Runs with PBEsol in GPAW are used to locate the thickness of a film with (11-20) faces at which the band gap of AlBN2 (P3m1) equals 2.44 eV, within 0.04 eV. Settings that can be run are limited to 4.3, 5.7, 7.1 and 8.6 Å.

The first calculation, at 8.6 Å, yields 2.69 eV.

The starting setting was the end of the available range, and its value was too high. The search can move in one direction only. Next: 7.1 Å, giving 2.45 eV.

That meets the target: at 7.1 Å, 2.45 eV, after two runs.